Choosing the biaxial strain in the (100) plane for Hg3Bi2S2Cl8 (C2/m) to reach a set band gap

This search looks for the biaxial strain in the (100) plane that brings the band gap of Hg3Bi2S2Cl8 (C2/m) to 3.31 eV, with a tolerance of 0.01 eV, using r2SCAN+D3(BJ) calculations run in VASP. The available settings for this search are -0.8, 0, +0.8 and +1.6 %, so the answer has to be taken from these alone.

We begin at +0.8 %, which yields 3.35 eV. That result is too high. To see which direction lowers it, a second run is made at 0 %, giving 3.38 eV.

Drawing a straight line through the two most recent points gives roughly +1.87 % for the target. The closest setting we can use is +1.6 %, and it yields 3.32 eV. The search is therefore complete after three runs.

All runs discussed so far are summarized in the following table, listed in the sequence in which they were carried out.

| strain (%) | band gap (eV) |
|---|---|
| 0.8 | 3.35 |
| 0 | 3.38 |
| 1.6 | 3.32 |